**Finding the share of Sn replaced by Zr that gives SnS2 (CdI2 type) a chosen lattice parameter c**

At what share of Sn replaced by Zr does the lattice parameter c of SnS2 (CdI2 type) reach 5.848 Å, to within 0.005 Å? We answer this with calculations using r2SCAN+D3(BJ) in GPAW. The set of available settings is limited to 0, 25, 50, 75 and 100 %.

A first run at 25 % yields 5.910 Å. That value is too high, but a single run does not show in which direction to move. A second run at 75 % gives 5.850 Å. This result is close enough to the target, so no further runs are needed.